The question is which of 12 crystals that contain scandium reaches a bulk modulus of 194.33 GPa within 5.00 GPa. Each candidate gets its own PET-OMat-S calculation in UPET 0.3.1.

I list the formation energy of each candidate here, as known from earlier calculations.

| candidate | structure | formation energy (eV/atom) |
|---|---|---|
| Sc4AlInN6 | Pm | −1.4039 |
| ScNi6TeC2S | Pm | −0.1044 |
| ScH2 | fluorite | −0.6859 |
| Sc3B5AsP7 | Pm | −0.3509 |
| YSc3In2N6 | Pmm2 | −1.1506 |
| ScInCu | P6_3/mmc | −0.3347 |
| Sc3V3N8 | P-6 | −1.0720 |
| NaScNi4Si2 | P-6m2 | −0.4327 |
| Sc2Ta2Al3 | P6/mmm | −0.3151 |
| ScAl3Ga2N6 | Cm | −1.1406 |
| KLi6Sc | R-3m | 0.1848 |
| Sc2Te2Se | P-6m2 | −1.2024 |

For crystals that contain scandium, earlier results suggest that the bulk modulus is mostly lower when the formation energy is higher. I pick the next candidate with this in mind.

1. My first calculation is for ScNi6TeC2S. The result is 66.24 GPa.
2. To bring the value up I go to a lower formation energy: Sc2Te2Se at −1.2024 eV/atom gives 49.59 GPa.
3. With Sc2Te2Se the value went the wrong way, contrary to the rule of thumb. The formation energy alone does not decide it, and I go on. To bring the value up I go to a lower formation energy: Sc4AlInN6 at −1.4039 eV/atom gives 192.53 GPa.

The result is close enough to 194.33 GPa, which makes this the crystal I was after.